The task is to find which of 12 crystals that contain gallium has a minimum direct gap of 1.5 eV, give or take 0.1 eV. Each candidate is calculated in turn with PBE+D3, using SIESTA. The starting point is the mean nearest-neighbour distance of each candidate, which earlier calculations have already supplied:

| candidate | structure | mean nearest-neighbour distance (Å) |
|---|---|---|
| AlGaIn2O6 | R3 | 1.977 |
| GaP | zinc blende | 2.382 |
| GaSe | P6_3mc | 2.485 |
| Lu2AlGaO6 | R3 | 1.982 |
| GaBiO3 | R-3c | 2.082 |
| Ga2TeSe | R3m | 2.533 |
| AlGa5N6 | Cm | 1.941 |
| Ga3AlN4 | Pm | 1.931 |
| AlGa3P4 | P3m1 | 2.382 |
| Ga7InSe4S4 | Cm | 2.435 |
| AlGa5P6 | Cm | 2.380 |
| Ga3AlAs4 | P3m1 | 2.486 |

Among crystals that contain gallium, a larger mean nearest-neighbour distance has mostly gone together with a smaller minimum direct gap in earlier results, and the search makes use of this.

We start with Ga7InSe4S4. Its minimum direct gap is 0.9 eV. Too low, so we move to a smaller mean nearest-neighbour distance. The choice is AlGa5P6, whose mean nearest-neighbour distance is 2.380 Å, and its result is 1.4 eV. This is close enough to the target of 1.5 eV, so this crystal is the one the search was looking for, found after two runs.